**Searching crystals of space group Pc for a chosen formation energy**

Target: a formation energy of −0.361 eV/atom, within 0.010 eV/atom. The candidates are 10 crystals of space group Pc. We run PBEsol calculations in VASP 6.6.1, one crystal after another.

For all candidates, the mean atomic mass is known in advance:

```
candidate    mean atomic mass (u)
In4As3P                      89.4
Cd2GeSnAsP3                  73.0
Al4As3P                      45.5
In4SbAs3                    100.7
Ga3AlAs4                     67.0
Ga4As3P                      66.8
ZrWN2O2                      55.8
GeSeS                        61.2
AlGaAg2Te4                  102.9
VSnSe4                       80.9
```

Among crystals of space group Pc, a higher mean atomic mass mostly goes with a higher formation energy. This comes from earlier results. It helps us pick the next candidate.

1. The search begins with Al4As3P, which gives −0.466 eV/atom.
2. Too low. We move to a higher mean atomic mass and try ZrWN2O2 (55.8 u). The result is −1.833 eV/atom.
3. The result for ZrWN2O2 moved away from the target, against the rule of thumb. So the mean atomic mass is not all that matters. Since the value is too low, we look for a higher mean atomic mass. In4SbAs3 has 100.7 u. It gives −0.152 eV/atom.
4. Drawing a straight line through the last two results gives a mean atomic mass of about 95.1 u. We pick In4As3P, whose mean atomic mass of 89.4 u is closest. It gives −0.194 eV/atom.
5. This is too high. So we pick a crystal with a lower mean atomic mass: VSnSe4, at 80.9 u. It gives −0.365 eV/atom.

With −0.365 eV/atom, VSnSe4 is close enough to −0.361 eV/atom. We stop here after five runs.